Our goal: tune the biaxial strain in the (0001) plane until the mean nearest-neighbour distance of Co2Ni3Si10 (R-3m) comes to 2.272 Å, to within 0.001 Å. Each run is a PBEsol calculation done in VASP. Keep in mind that runs are possible only at -1.6, -0.8, 0, +0.8 and +1.6 %, and at no other setting.

The first run is at 0 %, and it gives 2.284 Å. The value so far is too high. We know that stretching a crystal usually moves its atoms apart, so the next setting should be on the side this points to. That is −1.6 %, and it gives 2.272 Å. That is within the tolerance, and the search stops after two runs.